Of 11 crystals that contain magnesium, one is sought whose elastic constant C12 is 88 GPa, within 4 GPa. Runs use SevenNet-0 in SevenNet, one candidate after another.

The formation energy of every candidate is already known from earlier calculations. The values are these.

| candidate | structure | formation energy (eV/atom) |
|---|---|---|
| Mg2SiSnAs4 | I-4 | −0.32 |
| Mg4CuS5 | I4/mmm | −1.11 |
| Mg3HgSe2S2 | P3m1 | −1.01 |
| Ca2MgAsN | P4/mmm | −1.01 |
| MgCdO2 | P-4m2 | −1.82 |
| LiMgAlF6 | P-31c | −3.40 |
| MgZn5Te6 | R3 | −0.56 |
| MgPt4Sn | F-43m | −0.44 |
| Mg2Pb | antifluorite | −0.05 |
| MgSc4ZnN4F4 | F-43m | −2.13 |
| MgZnGe2O6 | R3 | −1.88 |

Earlier results for crystals that contain magnesium show that those with a higher formation energy mostly have a lower elastic constant C12. This guides the choice here, though the rule is drawn from crystals that contain magnesium only.

First candidate: Mg4CuS5. It gives 42 GPa. Too low. The next candidate should have a lower formation energy, so MgSc4ZnN4F4 (−2.13 eV/atom) is tried. It gives 90 GPa. This crystal is the one sought. The search is complete after two runs.